**PtIrSi2 (Pmn2_1): setting the volume per atom by means of biaxial strain in the (001) plane**

The aim is to find the biaxial strain in the (001) plane at which the volume per atom of PtIrSi2 (Pmn2_1) reaches 14.6 Å³, within 0.1 Å³. This is determined by calculations with PBE in SIESTA 5.4.2. The set of admissible settings is restricted to -2, -1, 0, +1 and +2 %.

At 0 %, the starting point, the calculation returns 15.0 Å³. The present value is too high. As stretching a crystal usually gives it more volume, the appropriate next setting is -1 %. The calculation at this setting gives 14.8 Å³. On a linear estimate from the last two runs, the target lies near -2.0 %. The closest setting available is -2 %, and the result there is 14.6 Å³. The result matches the target within the tolerance, and the workflow stops after three runs.